Using Quantum ESPRESSO with PBEsol, runs at several values of the share of P replaced by Sb are made until the mean nearest-neighbour distance of Na3P (I4/mmm) is within 0.0060 Å of 3.0179 Å. Runs are available only at the following settings: 0, 33.3, 66.7 and 100 %.

At 0 %, the starting point, the result is 3.0015 Å. The search started at one end of the range of settings. That first value was too low, so the search has to head the other way. Trying 33.3 % gives 3.0175 Å. This is close enough to 3.0179 Å, so no further runs are needed.